## Results of the defect formation energy search over point defects in crystals that contain nickel

To find which of 12 point defects in crystals that contain nickel reaches a defect formation energy of 1.206 eV (within 0.100 eV), I calculated candidates one after the other using PET-OMAD-S in UPET.

The table below collects the maximum shift of a host atom of the candidates from earlier calculations.

```
candidate    crystal structure                                                       defect  max. shift of a host atom (Å)
Ni3Cu2AgSn2               Cmmm  Sn-on-Cu antisite (next to 8 Ni and 4 Sn), cell of 32 atoms                          0.212
Ti2NiPtSi2              Pmn2_1                                 Pt vacancy, cell of 23 atoms                          0.309
Ti7NiSi8                    Cm                   Si vacancy (site 6 of 6), cell of 31 atoms                          0.170
AlNiCu                    Imm2                                 Al vacancy, cell of 26 atoms                          0.196
Ni2Pd2Si3Ge                 Pm                   Si vacancy (site 3 of 3), cell of 31 atoms                          0.186
Al4Ni3                    C2/m                   Al vacancy (site 1 of 2), cell of 34 atoms                          0.204
NiB                       Cmcm                             H interstitial, cell of 25 atoms                          0.053
Ni2SbAs                  P-6m2                            As interstitial, cell of 33 atoms                          2.139
NiCuPd4Sn2                Pmmm                                 Sn vacancy, cell of 31 atoms                          0.141
NiRu                      R-3m                          Ni-on-Ru antisite, cell of 32 atoms                          0.032
NiRuSiGe                  P2_1                          Si-on-Ge antisite, cell of 32 atoms                          0.064
TiCoNiSi6                 P3m1                             H interstitial, cell of 37 atoms                          0.096
```

The guide here was a trend from earlier results for point defects in crystals that contain nickel, in which a larger maximum shift of a host atom mostly comes with a higher defect formation energy. Starting with the Al vacancy in Al4Ni3, I got a defect formation energy of 2.627 eV. The value was above the target. Going to a smaller maximum shift of a host atom meant the Ni-on-Ru antisite in NiRu, at 0.032 Å, which gave −0.655 eV. Going by a straight line through the last two results, a maximum shift of a host atom of about 0.130 Å should hit the target. That made the Sn vacancy in NiCuPd4Sn2, with 0.141 Å, the next choice, and it gave 2.641 eV. That is too high, so the next candidate needed a smaller maximum shift of a host atom: the H interstitial in NiB, with 0.053 Å. It gave 1.253 eV. Since this is within the tolerance, this crystal is the answer, found after four runs.